Exercise: setting the energy above the undeformed crystal of SiC (zinc blende) by changing the shear strain ε_xy

At which shear strain ε_xy does the energy above the undeformed crystal of SiC (zinc blende) reach 0.9 meV/atom, within 0.3 meV/atom? We answer this with LDA calculations in the unnamed code. The available runs cover +0.29, +0.57, +0.86, +1.14, +1.43, +1.71 and +2 %, and no other settings.

Our first run is at +1.14 %. The result is 4.1 meV/atom. So far the value is too high. Since the energy rises as the crystal is deformed further, the next run uses +0.86 %, which gives 2.4 meV/atom. The last step went the right way but not far enough, so we go on to +0.57 %. It gives 1.0 meV/atom. That meets the target of 0.9 meV/atom within the tolerance, and the search ends.